Among 8 crystals with the wurtzite structure, I look for one with a band gap of 1.05 eV, within 0.06 eV, calculating one candidate at a time with PBE+SOC in GPAW. Before these calculations, PBEsol serves to relax the crystal structures.

Each candidate's mean atomic mass, already known beforehand, is in the table below.

```
candidate  mean atomic mass (u)
ZnTe                       96.5
AlN                        20.5
ZnO                        40.7
InN                        64.4
GaN                        41.9
ZnSe                       72.2
AlAs                       51.0
ZnS                        48.7
```

Among crystals with the wurtzite structure, a higher mean atomic mass mostly goes with a smaller band gap, according to earlier results. That guides which candidate I try.

For ZnS, the first candidate, the band gap comes out at 2.26 eV. The value is too high. Next is ZnSe, with a higher mean atomic mass of 72.2 u, and it gives 1.26 eV. Too high, so I move to a higher mean atomic mass. ZnTe has 96.5 u and comes out at 1.03 eV. This lies within the tolerance, so the search ends with this crystal after three runs.